Question: which of 13 crystals of space group I4/mmm has a mean nearest-neighbour distance of 2.285 Å, within 0.040 Å? The mean nearest-neighbour distance is calculated for one candidate at a time with WC in SIESTA.

Candidates with their known mean atomic mass:

| candidate | mean atomic mass (u) |
|---|---|
| Ag5Cl4F | 70.01 |
| Pb3Te2Se | 159.30 |
| VAl3 | 32.97 |
| Hf2N2O | 80.20 |
| YC2 | 37.64 |
| Sr2SnO4 | 51.14 |
| Al4CuMo | 44.57 |
| Cd2SiO4 | 45.27 |
| Li2CN2 | 10.78 |
| Hf2WC3 | 96.14 |
| HfCu2 | 101.86 |
| SrO2 | 39.87 |
| Ba2TiO4 | 55.22 |

Among crystals of space group I4/mmm, those with a higher mean atomic mass have mostly had a larger mean nearest-neighbour distance in earlier results. The choice follows this trend.

For YC2, calculated first, the result is 1.695 Å.

Since the value is below the target, Hf2WC3 follows, with its higher mean atomic mass of 96.14 u. It gives 2.218 Å.

A linear estimate through the last two points gives a mean atomic mass of about 103.63 u. Candidate HfCu2 (101.86 u) is nearest and gives 2.611 Å.

Search ended without a match after three runs. From the results so far and the search rule, the wanted crystal should have a mean atomic mass between 96.14 u and 101.86 u, but no untried candidate falls in that range. Closest result: Hf2WC3, at 2.218 Å.